At which strain along [1-100] under uniaxial stress does the density of W3MoSe6S2 (P3m1) reach 8.20 g/cm³, within 0.01 g/cm³? We answer this with rev-vdW-DF2 calculations in CP2K. The search is limited to the settings -3, -2, -1 and 0 %.

Starting at -3 %, the calculation gives 8.25 g/cm³.

Because stretching a crystal usually lowers its density, a result that is too high points to -1 % as the next setting. That run gives 8.15 g/cm³.

A straight line through the last two runs reaches the target at about -2.0 %. The nearest available setting is -2 %, which gives 8.20 g/cm³.

This lies within the tolerance of the target, so the search ends here.